This section identifies a crystal among 9 crystals of three elements whose band gap equals 8.27 eV within 0.20 eV. Each candidate is calculated in turn with G0W0@PBE in VASP 6.6.1. We relax all crystal structures with PBEsol before these calculations.

We list the known mean atomic mass of the candidates below.

```
candidate  structure  mean atomic mass (u)
AlGa3Sb4          Cm                    90
AlGa3P4         Pmm2                    45
MgCO3           R-3c                    17
ScBiO3           R3c                    60
CaMgTe2         P3m1                    80
BaLiAs         P-6m2                    73
LiTaO3          Cmcm                    47
Rb2TiCl6       Fm-3m                    48
ScNbO4          P2/c                    34
```

The choice of candidates follows a trend seen in earlier results for crystals of three elements. In these, a higher mean atomic mass usually comes with a smaller band gap.

The first candidate is AlGa3P4, whose band gap comes out at 2.13 eV. To bring the value up, we move to MgCO3, which has a lower mean atomic mass (17 u). Its result is 8.39 eV. We reach the target with MgCO3, at 8.39 eV, after two runs in total.